We search 13 films with (11-20) faces that contain tellurium for a crystal with a minimum direct gap of 1.93 eV, accepting deviations up to 0.06 eV. Each candidate is calculated separately with PBEsol in the unnamed plane-wave code.

The starting point is the mean nearest-neighbour distance of the candidates, taken from earlier calculations and given in the following table.

| candidate | crystal structure | film | mean nearest-neighbour distance (Å) |
|---|---|---|---|
| Zn4TeSe2S(11-20) | P3m1 | 6.0 Å | 2.368 |
| CdPb3Te4(11-20) | R-3m | 9.0 Å | 2.956 |
| MgZn4Te5(11-20) | R3m | 6.5 Å | 2.603 |
| ZnHg4Te4Se(11-20) | R3m | 9.0 Å | 2.666 |
| CdPbTe2(11-20) | R-3m | 4.5 Å | 2.830 |
| GeSn4Te5(11-20) | R-3m | 4.4 Å | 2.886 |
| HgCdTe2(11-20) | P3m1 | 6.9 Å | 2.762 |
| Cd5TeSeS3(11-20) | R3m | 4.2 Å | 2.498 |
| MgZnHgTe3(11-20) | P3m1 | 9.0 Å | 2.673 |
| Zn5Te3S2(11-20) | R3m | 8.2 Å | 2.401 |
| ZnCdTe2(11-20) | P3m1 | 8.8 Å | 2.637 |
| Zn4CdTeSe4(11-20) | R3m | 4.1 Å | 2.410 |
| Sc2Tl5Bi3Te10(11-20) | – | 11 Å, Sc at the surface | 3.003 |

Earlier results for films with (11-20) faces that contain tellurium show that those with a larger mean nearest-neighbour distance mostly have a smaller minimum direct gap, and this guides the choice of the next candidate. The calculation for Zn4CdTeSe4(11-20), the first candidate, yields 2.32 eV. To bring the value down toward the target, a crystal with a larger mean nearest-neighbour distance is chosen next: Cd5TeSeS3(11-20), at 2.498 Å, which gives 2.03 eV. By a straight line through the last two results, the target lies near a mean nearest-neighbour distance of 2.528 Å. MgZn4Te5(11-20) comes closest among the rest (2.603 Å) and gives 1.91 eV. This lies within the tolerance around the target of 1.93 eV, so this crystal is the one sought, found after three runs.